For 9 crystals of space group C2/m that contain oxygen, the question is which one has a maximum zone-centre phonon frequency without LO shift of 667.07 cm⁻¹, give or take 10.00 cm⁻¹. The maximum zone-centre phonon frequency without LO shift of each candidate is calculated in turn with SevenNet-0 in SevenNet 0.13.0. Each candidate's bulk modulus comes from earlier calculations and is shown in the following table.

<table>
<tr><th>candidate</th><th>bulk modulus (GPa)</th></tr>
<tr><td>Bi4AsIO4</td><td>41</td></tr>
<tr><td>LuFeAg2O4</td><td>117</td></tr>
<tr><td>GdGaO3</td><td>137</td></tr>
<tr><td>Sr2ZrNbO6</td><td>150</td></tr>
<tr><td>Bi4PIO4</td><td>51</td></tr>
<tr><td>NaLiSc2O4</td><td>99</td></tr>
<tr><td>La2YAlO6</td><td>145</td></tr>
<tr><td>Bi4SbIO4</td><td>33</td></tr>
<tr><td>HfSi2GeO8</td><td>245</td></tr>
</table>

Within crystals of space group C2/m that contain oxygen, earlier results point to a higher maximum zone-centre phonon frequency without LO shift for those with a higher bulk modulus, in most cases. This serves as a guide in the search.

Starting with Bi4SbIO4, the calculation gives 359.96 cm⁻¹. Since the value is below the target, a candidate with a higher bulk modulus is chosen: Sr2ZrNbO6, at 150 GPa. Its result is 673.67 cm⁻¹. That makes it the crystal sought, and the search stops after two runs.